# Effect of biaxial strain in the (11-20) plane on the mean nearest-neighbour distance of Zn5CdTe5Se (P3m1)

Goal: find the biaxial strain in the (11-20) plane at which Zn5CdTe5Se (P3m1) has a mean nearest-neighbour distance of 2.610 Å, within 0.001 Å. We use PET-OMAD-S calculations in UPET. The data set covers 0, +0.8, +1.6 and +2.4 % and no other settings.

The first run, at 0 %, gives 2.604 Å. So far the result is too low. We know that stretching a crystal usually moves its atoms apart. This points to +1.6 %, which gives 2.617 Å. The last two runs give a linear estimate of about +0.74 %. The next run is at +0.8 %, the nearest available setting. It gives 2.610 Å. This is within the tolerance. The search ends here.